Crystals of three elements screened for a target effective hole mass

Calculations with LDA (FLEUR) were run on one candidate after the other to find which of 11 crystals of three elements has an effective hole mass of 0.83 mₑ, with a tolerance of 0.03 mₑ. The geometries used here come from an earlier relaxation with PBE+D3(BJ). Each candidate's band gap has been obtained in earlier calculations. The values are summarised in the following table.

```
candidate       band gap (eV)
SrIF (P4/nmm)           4.057
Mg2IBr3 (P3m1)          2.725
ZrSnS4 (P-3m1)          0.610
In4SeS3 (P3m1)          0.424
CdPbI4 (P3m1)           1.756
GaInS2 (P-3m1)          0.770
Sc2Te2Se (R3m)          0.345
Mo2SeS3 (P3m1)          0.624
WMoS4 (P-6m2)           0.728
ZrSeS (P3m1)            0.315
BiClO (P4/nmm)          2.515
```

For crystals of three elements, earlier results indicate that the effective hole mass is mostly larger where the band gap is larger. This relation was used to choose candidates.

For GaInS2, the first candidate, the result is 0.26 mₑ.

Since the value falls short, a candidate with a larger band gap comes next. That is Mg2IBr3 (2.725 eV), which gives 0.56 mₑ.

Since the value is below the target, the next choice is SrIF, whose band gap is larger at 4.057 eV. The result is 0.82 mₑ.

The search thus ends with this crystal, which meets the target within the tolerance.